### Tuning the volume per atom of SiO2 (I-42d) by biaxial strain in the (110) plane

We looked for the biaxial strain in the (110) plane at which the volume per atom of SiO2 (I-42d) comes to 16.23 Å³, allowing a tolerance of 0.06 Å³. Each run used HSE06 in the unnamed plane-wave code. Bear in mind that we can only look at 0, +1.5, +3 and +4.5 %, since those are the settings for which runs can be done here.

The search begins at +1.5 %, which gives 15.78 Å³. The value so far is too low. Since stretching a crystal usually gives it more volume, the next setting to try is +4.5 %, which gives 16.65 Å³. From the last two runs, a linear estimate places the target at about +3.1 %. At +3 %, the closest available setting, the result is 16.22 Å³. That meets the target within the tolerance, which ends the search after three runs.